Determination of the biaxial strain in the (0001) plane at which Al3As2P (P3m1) attains a prescribed minimum direct gap

The biaxial strain in the (0001) plane at which the minimum direct gap of Al3As2P (P3m1) attains 2.133 eV, to within 0.020 eV, is to be determined. For this purpose, calculations are carried out with PBEsol using VASP 6.6.1. The settings open to calculation are restricted to -2.4, -1.2, 0, +1.2 and +2.4 %.

The search is begun at −2.4 %, where 2.212 eV is obtained. A value that is too high was obtained in the first run, which used the end point of the range of settings. The remaining settings all lie on one side of it, and −1.2 % is taken next. It gives 2.191 eV. A straight line drawn through the last two points meets the target at about +2.1 %. The next run is carried out at the nearest available setting, +2.4 %, with the result 1.678 eV. With the target enclosed by the runs at −1.2 % and +2.4 %, the intermediate setting +1.2 % is chosen next. It gives 1.938 eV. From a straight line through the two most recent results, the target is expected at about +0.3 %. At 0 %, the closest setting available, 2.101 eV is obtained. Although the results for the neighbouring settings −1.2 % and 0 % lie on either side of the target of 2.133 eV, both fall outside the tolerance. The best available result is therefore that for 0 %, namely 2.101 eV. If the result is assumed to vary linearly between −1.2 % and 0 %, the target corresponds to about −0.4 %.